This memo sets out a search for the biaxial strain in the (001) plane giving Zn8Cu5 (I-43m) an in-plane stress of −1.202 GPa within 0.200 GPa, using PET-OMat-S calculations in UPET. Only the settings -1, -0.5, +0.5 and +1 % are available for calculation.

At +0.5 % the result is 0.823 GPa. The value so far is too high. Since more stretching needs more tensile stress, the next setting is −0.5 %, on the side this indicates. It gives −0.887 GPa. That was in the right direction but short of the target. Going further, to −1 %, gives −1.759 GPa. No setting meets the tolerance. The target of −1.202 GPa lies between the results for −1 % and −0.5 %, which are neighbouring settings, but neither is close enough. The nearer is −0.5 %, at −0.887 GPa. A straight line between the two results reaches the target at about −0.68 %.